Using the unnamed code at the PBEsol level, we search for the strain along [001] under uniaxial stress that brings the volume per atom of TiSiO4 (P2) to 16.174 Å³ within 0.030 Å³. Runs are available at -3, -1.5, 0, +1.5 and +3 % and at no intermediate values.

At 0 %, the initial calculation yields 15.908 Å³. Because stretching a crystal usually gives it more volume, a result that is too low points to +1.5 % as the next setting. This run gives 16.112 Å³. Moving further in the same direction, we run at +3 % and obtain 16.269 Å³. No setting meets the tolerance. The target of 16.174 Å³ lies between the results for the neighbouring settings +1.5 % and +3 %, yet neither is close enough. The closest is +1.5 %, with 16.112 Å³. A straight line between the two results reaches the target at about +2.1 %.